# Locating a target maximum zone-centre phonon frequency without LO shift within crystals of space group Pm

From a set of 16 crystals of space group Pm, a crystal with a maximum zone-centre phonon frequency without LO shift of 2897.1 cm⁻¹, within 20.0 cm⁻¹, is to be found by successive MACE-MPA-0 calculations with MACE.

The following table lists the candidates together with their mean nearest-neighbour distance, taken from earlier calculations.

| candidate | mean nearest-neighbour distance (Å) |
|---|---|
| Si5SnC6 | 1.911 |
| Pd2PtIrGe4 | 2.501 |
| TaSbSe5 | 2.491 |
| Sc2Zn2AlGaO8 | 1.959 |
| HfNb2NiSi4 | 2.436 |
| Pd3PtSi3Ge | 2.460 |
| Hf2TiNiSi4 | 2.466 |
| TaBiSb2O10 | 1.976 |
| Ga7SbAs8 | 2.499 |
| Al3Ga3In2N8 | 1.945 |
| Ti2CoWSi4 | 2.393 |
| CoPtRu6Si8 | 2.409 |
| Ni3IrSi3Ge | 2.341 |
| CdSiH2O4 | 1.400 |
| MgCu7O8 | 1.959 |
| HfTa3Si3Ge | 2.538 |

Candidates are selected on the basis that, for crystals of space group Pm, earlier results mostly link a larger mean nearest-neighbour distance with a lower maximum zone-centre phonon frequency without LO shift.

Calculation of the first candidate, Ti2CoWSi4, gives 413.3 cm⁻¹. Since this result is too low, a crystal with a smaller mean nearest-neighbour distance is selected next: CdSiH2O4, with 1.400 Å, which gives 2894.2 cm⁻¹. This crystal is therefore the one sought, and the search was ended after two runs.